The search is for a crystal among 13 crystals of four elements whose shear modulus is 12.7 GPa within 3.0 GPa. Calculations with SevenNet-0+D3(BJ) in SevenNet are done for one candidate at a time.

From earlier calculations, mean nearest-neighbour distance is available for every candidate and is given in the table below.

| candidate | structure | mean nearest-neighbour distance (Å) |
|---|---|---|
| Ti2BrN2F | Pmm2 | 2.10 |
| LaY2ScO6 | R3 | 2.20 |
| MgGa4CdO8 | F-43m | 2.02 |
| Mg2GaAgSe4 | I-42m | 2.49 |
| MgZnCo4O8 | F-43m | 1.93 |
| HfTiBr2N2 | P2_1/m | 2.23 |
| Bi2Sb2Te3S3 | R3m | 2.92 |
| Y4HfGe3O14 | R-3m | 2.00 |
| HfSiN2O | Cc | 1.72 |
| InSbTeSe2 | R3m | 2.82 |
| ScTaSi2O8 | I-4m2 | 1.71 |
| Ba2ScNbO6 | Fm-3m | 2.21 |
| Sc2TiSiO7 | Cm | 1.78 |

Since earlier results for crystals of four elements show that a lower shear modulus is mostly found together with a larger mean nearest-neighbour distance, the candidates were chosen accordingly.

For MgGa4CdO8, taken as the first candidate, 55.9 GPa is obtained.

The value is too high. A candidate with a larger mean nearest-neighbour distance, InSbTeSe2 at 2.82 Å, was calculated next and yields 5.6 GPa.

This is too low, so a crystal with a smaller mean nearest-neighbour distance is taken next: Mg2GaAgSe4, with a mean nearest-neighbour distance of 2.49 Å. It gives 13.9 GPa.

This crystal meets the tolerance and is the one that was looked for.